Among 15 crystals of four elements, we look for one with an effective electron mass of 1.02 mₑ, within 0.04 mₑ, calculating the effective electron mass with PBEsol in VASP for one candidate at a time.

We start from the band gap values of the candidates, which earlier calculations have already provided.

| candidate | structure | band gap (eV) |
|---|---|---|
| La2ScAlO6 | P-6m2 | 3.2 |
| Mg4TeSe2S | Pmm2 | 1.7 |
| Ta2SbAsO8 | P1 | 2.3 |
| YScGaN3 | I4mm | 0.6 |
| Zn3CdHgSe5 | Imm2 | 0.4 |
| K2Na3CuSb2 | R3m | 0.7 |
| BaHf2SnO6 | Pmm2 | 3.2 |
| BaSc2HfO6 | R32 | 2.8 |
| Li6SiSn2F18 | P3 | 5.5 |
| Mg3Zn2CdTe6 | P31m | 1.3 |
| NaP3H2O9 | P-1 | 5.5 |
| MgZnAl4Se8 | F-43m | 1.6 |
| ZnIn2TeSe3 | Cm | 0.6 |
| Mg2Ge5SnO8 | Pm | 1.0 |
| NbAlPb2O6 | Fm-3m | 2.5 |

We are guided by earlier results for crystals of four elements, in which a larger band gap mostly came with a larger effective electron mass.

1. The search starts with ZnIn2TeSe3, which gives 0.09 mₑ.
2. To bring the result up, we pick a crystal with a larger band gap, namely La2ScAlO6 (3.2 eV), and obtain 0.99 mₑ.

The result falls within the tolerance, so this is the crystal the search was after.